The question is at which strain along [0001] under uniaxial stress the band gap of ScGaCu2O4 (P-3m1) reaches 1.37 eV, within 0.01 eV, and r2SCAN calculations in VASP are used to find it. The crystal structures were relaxed beforehand with PBEsol. Only -1.6, -0.8, 0, +0.8 and +1.6 % are available as settings for the runs.

The search begins at 0 %, which gives 1.41 eV.

That is too high, and since a single run does not show which way to go, a second run was made at +1.6 %, giving 1.34 eV.

A linear estimate from the last two results points to roughly +0.91 %. Running at +0.8 %, the nearest setting to that, gives 1.37 eV.

With 1.37 eV at +0.8 %, the target of 1.37 eV is reached within tolerance, which took three runs.